**Searching among crystals that contain bromine for a given mean nearest-neighbour distance**

This search runs through 10 crystals that contain bromine to find a mean nearest-neighbour distance of 2.89 Å, allowing 0.03 Å. Calculations with PBE in the unnamed code are done for one crystal at a time.

For all candidates, the mean atomic mass is known in advance. The values are as follows.

| candidate | mean atomic mass (u) |
|---|---|
| Ag3Br2Cl (P-3m1) | 86.5 |
| CsGaBrF2 (Imm2) | 64.1 |
| Cs2IBr (R-3m) | 118.2 |
| RbGeIBr2 (P4/mmm) | 89.0 |
| CaBr2 (rutile) | 66.6 |
| Cs4NbBiBr12 (R-3m) | 99.6 |
| Zn2BrCl3 (P-6m2) | 52.8 |
| Cs3La3Si2Br4 (Cc) | 99.3 |
| InTlBrCl (P4mm) | 108.6 |
| Hg2PBr (R-3m) | 128.0 |

Previous results for crystals that contain bromine relate the two properties. Those with a higher mean atomic mass mostly have a larger mean nearest-neighbour distance, and this directs the choice.

For the first candidate, Cs2IBr, the calculated mean nearest-neighbour distance is 3.77 Å.

The value lies above the target. Next comes CsGaBrF2, which has a lower mean atomic mass, namely 64.1 u, and gives 2.32 Å.

Joining the last two results by a straight line gives a mean atomic mass of about 85.4 u for the target. Ag3Br2Cl, whose mean atomic mass is 86.5 u, is the nearest remaining choice and gives 2.87 Å.

This crystal fulfils the condition. The search ends after three runs.